# Finding a specified elastic constant C11 among crystals that contain hafnium

This protocol describes a search through 8 crystals that contain hafnium for an elastic constant C11 of 586.90 GPa, within 20.00 GPa. The candidates are calculated one by one with VASP at the LAK level. The table below lists the formation energy of each candidate, known from earlier calculations.

```json
[
  {"candidate": "SrHfSe3", "structure": "cubic perovskite", "formation energy (eV/atom)": -1.5598},
  {"candidate": "HfPbO3", "structure": "cubic perovskite", "formation energy (eV/atom)": -2.9243},
  {"candidate": "HfPtSi", "structure": "half-Heusler", "formation energy (eV/atom)": -1.0801},
  {"candidate": "HfSiC2", "structure": "P-4m2", "formation energy (eV/atom)": -0.0752},
  {"candidate": "SrHfO3", "structure": "cubic perovskite", "formation energy (eV/atom)": -3.7405},
  {"candidate": "HfN", "structure": "rock salt", "formation energy (eV/atom)": -1.8031},
  {"candidate": "HfO2", "structure": "fluorite", "formation energy (eV/atom)": -3.8537},
  {"candidate": "SrHfS3", "structure": "cubic perovskite", "formation energy (eV/atom)": -1.9716}
]
```

To guide the choice, we rely on a trend seen in earlier results for crystals that contain hafnium: where the formation energy is higher, the elastic constant C11 is mostly lower.

We begin with HfSiC2. Result: 327.30 GPa. Since we are below the target, we move to a lower formation energy. SrHfS3, at -1.9716 eV/atom, gives 162.23 GPa. SrHfS3 does not follow the rule of thumb: its result lies further from the target. This shows that the formation energy is not all that matters. The search continues. Since we are below the target, we move to a lower formation energy. SrHfO3, at -3.7405 eV/atom, gives 361.23 GPa. The result is below the target. We therefore choose a candidate with a lower formation energy, namely HfO2 (-3.8537 eV/atom), and obtain 604.87 GPa. This value matches the target of 586.90 GPa, so the crystal is the one sought, and we stop here.